Which of 14 crystals that contain gallium has a formation energy of -0.360 eV/atom, within 0.090 eV/atom? The formation energy was calculated with PBEsol in VASP 6.6.1, one candidate at a time. Earlier calculations give the following values of mean nearest-neighbour distance for the candidates.

```
candidate              mean nearest-neighbour distance (Å)
AlGa2InAs2N2 (Pmm2)                                   2.15
Ga3SbAsP (Pmm2)                                       2.46
GaIn5P6 (P-4m2)                                       2.50
ZnAlGa3CdO8 (R3m)                                     1.97
V2GaInO8 (P-1)                                        1.82
Ga3In2Sb3N8 (Pm)                                      2.01
TaGaO4 (C2/m)                                         1.89
GaIn4Sb3As2 (Imm2)                                    2.63
ScAlGa2N4 (P-4m2)                                     1.95
Ga4AsP3 (R-3m)                                        2.53
GaAuSO (P3m1)                                         2.16
Al5Ga3Au4 (P-43m)                                     2.60
Sc3Al3GaBN8 (Pm)                                      1.85
ZnGaSb (half-Heusler)                                 2.80
```

Among crystals that contain gallium, a larger mean nearest-neighbour distance has mostly gone with a higher formation energy in earlier results, and the search uses this.

The search begins with GaIn5P6, which gives -0.222 eV/atom.

Above the target, so the search turns to a smaller mean nearest-neighbour distance. For Ga3SbAsP, with a mean nearest-neighbour distance of 2.46 Å, the result is -0.229 eV/atom.

Since the value is too high, the next candidate should have a smaller mean nearest-neighbour distance. That is GaAuSO, at 2.16 Å, and it yields -0.390 eV/atom.

So this is the crystal we were after, and no further candidates need checking.